Finding the biaxial strain in the (001) plane that gives Nb4AsP3 (C2) a chosen density

The aim is to find the biaxial strain in the (001) plane for which Nb4AsP3 (C2) has a density of 6.641 g/cm³, with a tolerance of 0.009 g/cm³. Each run is a calculation with SevenNet-0 in SevenNet 0.13.0. Calculations are available only at the following settings: -0.8, 0, +0.8 and +1.6 %.

At 0 %, the first run gives 6.707 g/cm³.

Given that the value is too high and that stretching a crystal usually lowers its density, the appropriate next setting is +0.8 %. It yields 6.645 g/cm³.

The target is reached at +0.8 %, where the value is 6.645 g/cm³. That took two runs altogether.